The density of MoN (NiAs type) as a function of biaxial strain in the (0001) plane, and where it hits the target

At which biaxial strain in the (0001) plane does the density of MoN (NiAs type) reach 9.376 g/cm³, within 0.010 g/cm³? We answer this with PBEsol calculations in VASP. We can only run the calculations at -1, -0.5, 0, +0.5 and +1 %.

At −1 %, the first result is 9.447 g/cm³.

So far the result is too high. We know that stretching a crystal usually lowers its density, so the next run uses −0.5 %. It gives 9.382 g/cm³. That result is close enough to the target of 9.376 g/cm³, and we stop after two runs.